The search concerns 12 crystals that contain strontium, of which one with a maximum zone-centre phonon frequency without LO shift of 158.3 cm⁻¹ (within 30.0 cm⁻¹) is wanted. Each maximum zone-centre phonon frequency without LO shift is calculated separately with MACE-MPA-0 in MACE.

The candidates are listed below together with their volume per atom, taken from earlier calculations.

| candidate | volume per atom (Å³) |
|---|---|
| BaSrGa2As2 (Pm) | 27.549 |
| Sr2TiMnO6 (P4/mmm) | 11.911 |
| SrZr2PbO6 (Fm-3m) | 14.850 |
| SrZrAl2O6 (P-3m1) | 12.412 |
| SrPbSe2 (R-3m) | 30.960 |
| Sr2SbPO6 (Fm-3m) | 12.895 |
| Ba3SrSn2O8 (Amm2) | 16.618 |
| K2SrSnCl6 (P4/mmm) | 35.764 |
| Sr2VAsO6 (P4/mmm) | 12.181 |
| SrScGaO4 (I4mm) | 12.661 |
| SrCdOsO4 (I4mm) | 13.692 |
| Sr3ZnO4 (Cmmm) | 16.084 |

Among crystals that contain strontium, a lower maximum zone-centre phonon frequency without LO shift is mostly seen where the volume per atom is larger, according to earlier results. This guides the selection.

As the first candidate, Sr2SbPO6 is calculated, and its maximum zone-centre phonon frequency without LO shift comes out as 745.7 cm⁻¹. The value lies above the target. The next candidate, SrPbSe2, has a larger volume per atom (30.960 Å³) and yields 139.4 cm⁻¹. This crystal matches the target of 158.3 cm⁻¹, and the search is stopped.